## Screening crystals of space group I-4 by their mean nearest-neighbour distance

We wish to identify which of 15 crystals of space group I-4 comes within 0.0300 Å of a mean nearest-neighbour distance of 2.2968 Å. Each candidate is calculated separately in UPET with PET-OMAD-S.

The following table lists the known mean atomic mass of each crystal.

```
candidate   mean atomic mass (u)
AlGa4P5                     46.1
VBi2SbO8                    59.9
Cd2SiSnAs4                  83.9
AgAuHgSiS4                  82.7
NaAuRe2O8                   60.0
GaCdSbS4                    61.7
Li2HgSiSe4                  69.8
AlGaCu2Te4                  91.8
Li3AgH8N4                   12.0
AlTlHgTe4                  134.6
InCuSn2P4                   67.5
AlGaCu2Se4                  67.5
In2HgSe4                   106.6
ZnHgSiSe4                   87.1
Hg2SnSe4                   119.4
```

Within crystals of space group I-4, earlier results show that the mean nearest-neighbour distance is mostly larger when the mean atomic mass is higher. This observation guides the choice that follows.

For the first run we choose ZnHgSiSe4, and obtain 2.3772 Å.

The result exceeds the target. Following the rule of thumb, we move to a lower mean atomic mass and calculate AgAuHgSiS4, whose mean atomic mass is 82.7 u. The result is 2.2864 Å.

Its value matches the target of 2.2968 Å within the tolerance, so this crystal is the one we sought.